## Films that contain tellurium: a search by electron affinity

Which of 11 films that contain tellurium has an electron affinity of 2.9 eV, within 0.1 eV? I calculate the electron affinity with PBE0@PBE in GPAW, one candidate at a time. The crystal structures come from an earlier relaxation with PBE.

For each candidate, the band gap is known from earlier work, and I collect the values in the following table.

```
candidate,crystal structure,film,band gap (eV)
Zn2TeSe(11-20),R3m,8.4 Å,3.199
Ge2PbTe3(11-20),–,"13 Å, Pb at the surface",1.471
Cd3Te2S(10-10),–,"12 Å, S at the surface",2.313
Mg3TeSeS(11-20),P3m1,8.6 Å,3.771
BeCdTeSe(11-20),P3m1,10.4 Å,3.090
ZnTe(10-10),wurtzite,7.5 Å,3.256
ZnCd3Te2Se2(11-20),P3m1,11.1 Å,2.584
Zn3TeSe2(10-10),–,"10 Å, Te at the surface",2.647
ZnCdTe2(11-20),R3m,9.0 Å,2.932
Na2Bi2TeS3(010),Cm,4.2 Å,3.505
MgCdTe2(11-20),R3m,13.9 Å,3.030
```

For films that contain tellurium, a larger band gap has mostly gone with a smaller electron affinity in earlier results, and this guides my choice.

I begin the search with BeCdTeSe(11-20) and obtain 3.3 eV. I need a lower value, so I go to a crystal with a larger band gap. For Mg3TeSeS(11-20), with 3.771 eV, I get 2.8 eV. So this crystal is the one I wanted, and I stop here.